## Adjustment of pressure to obtain a prescribed change in volume per atom for Y2HfGeO7 (Cm)

It is to be determined at which pressure the change in volume per atom of Y2HfGeO7 (Cm) reaches -3.0 %, within 0.3 %. This is answered by calculations with r2SCAN in the unnamed code. Runs are possible at the following settings only: 2.5, 5, 7.5 and 10 GPa.

Starting at 2.5 GPa, the first result is -1.9 %.

With the first run made at a limit of the range and its value too high, settings on only one side are left for consideration. 5 GPa is selected next. The result is -3.6 %. Neither 2.5 GPa nor 5 GPa gives a result within the tolerance, although the target of -3.0 % lies between their results and no setting exists between them. The nearest result is -3.6 %, obtained for 5 GPa. By straight-line interpolation, the target would be reached at about 4.1 GPa.